# Search for the biaxial strain in the (100) plane that gives WMo2TeO12 (P4) a target band gap

The search concerns WMo2TeO12 (P4): which biaxial strain in the (100) plane gives a band gap of 2.23 eV, within 0.01 eV? It is carried out with GLLB-SC in GPAW. Structures were relaxed beforehand with r2SCAN, not with the method used here. Only the settings -2.25, -1.5, -0.75 and 0 % can be used for runs.

The search begins at 0 %, which gives 2.15 eV. An extreme setting was used first and produced a result below the target. Only one side of the range is left to search. -0.75 % gave 2.19 eV. The last two runs, joined by a straight line, point to about -1.50 %. At -1.5 %, the nearest available, 2.23 eV is obtained. The target is reached within the tolerance, and the search is stopped.